**Which biaxial strain in the (0001) plane gives TaWMoN3 (R3) the mean nearest-neighbour distance I wanted**

To find the biaxial strain in the (0001) plane that brings the mean nearest-neighbour distance of TaWMoN3 (R3) to 2.1796 Å (within 0.0009 Å), I ran a series of r2SCAN calculations in the unnamed plane-wave code. For this I'm restricted to runs at -1.5, -0.75, 0, +0.75 and +1.5 %.

My first run was at 0 %, which gives 2.1882 Å. At this point the value is too high. Since stretching a crystal usually moves its atoms apart, I moved to -0.75 %, which gave 2.1837 Å.

From a linear estimate on the last two runs, the target should be at about -1.43 %. I went with -1.5 %, the nearest option, and it gives 2.1791 Å. That is within the tolerance, so I stopped there.